**Finding the pressure that gives HgSe (rock salt) a wanted density**

The aim is to find the pressure at which HgSe (rock salt) has a density of 10.4 g/cm³, to within 0.1 g/cm³. Runs are made with optB88-vdW in Quantum ESPRESSO 7.5. The calculations are limited to 0, 1.5, 3, 4.5 and 6 GPa, and no other settings are possible.

We start at 0 GPa and obtain 9.5 g/cm³. The value so far is too low. Since pressure raises the density, the next setting should lie on the side that corrects this, so the next run uses 3 GPa. It gives 10.0 g/cm³.

Drawing a straight line through the last two points puts the target near 5.4 GPa. We run at 6 GPa, the closest setting, and get 10.4 g/cm³. That is close enough to the target 10.4 g/cm³, and the search ends after three runs.